Finding the share of Se replaced by S that gives Ni3Se4 (C2/m) a chosen lattice parameter b

We want the share of Se replaced by S at which Ni3Se4 (C2/m) has a lattice parameter b of 3.632 Å, within 0.004 Å. To find it, runs are made with PBEsol in the unnamed plane-wave code. Calculations can be run only at the following settings: 0, 6.25, 12.5 and 25 %.

The first run, at 12.5 %, gives 3.588 Å. This is below the target. With only one result, the direction is not yet known, so a second run at 25 % is needed. It yields 3.547 Å.

Going in that direction made matters worse. A run at 6.25 %, on the other side, gives 3.612 Å. A straight line through the last two runs reaches the target at about 0.5 %. The nearest available setting is 0 %, which gives 3.632 Å. The value lies inside the tolerance, so the search finishes with four runs.